### Which of the crystals of space group P3m1 has the wanted band gap

Search among 8 crystals of space group P3m1 for one with a band gap of 1.095 eV, with a tolerance of 0.040 eV. The band gap of each candidate is calculated in turn, with PBE in ABINIT. Formation energies for each candidate, from earlier calculations:

```json
[
  {"candidate": "Al4B2Sb4AsP", "formation energy (eV/atom)": 0.022},
  {"candidate": "AlInSbAs", "formation energy (eV/atom)": -0.169},
  {"candidate": "Si7SnC8", "formation energy (eV/atom)": -0.061},
  {"candidate": "InB2P3", "formation energy (eV/atom)": -0.066},
  {"candidate": "AlIn2SbAs2", "formation energy (eV/atom)": -0.210},
  {"candidate": "Al2SbP", "formation energy (eV/atom)": -0.313},
  {"candidate": "Al3Ga2In3N8", "formation energy (eV/atom)": -0.500},
  {"candidate": "YScInN3", "formation energy (eV/atom)": -1.071}
]
```

Among crystals of space group P3m1, a higher formation energy has mostly gone with a smaller band gap in earlier results, so the choice is made with that in mind.

AlInSbAs is calculated first and gives 0.000 eV. The result lies below the target, so the search moves to a lower formation energy. YScInN3, at -1.071 eV/atom, gives 1.201 eV. Above target, so the next pick is Al3Ga2In3N8, whose formation energy, -0.500 eV/atom, is higher. Result: 0.599 eV. Search closed without a result. The target was 1.095 eV, and from the completed runs and the search rule the formation energy needed falls between -1.071 eV/atom and -0.500 eV/atom. For the candidates still untried, every formation energy lies outside that range. YScInN3's result of 1.201 eV came closest.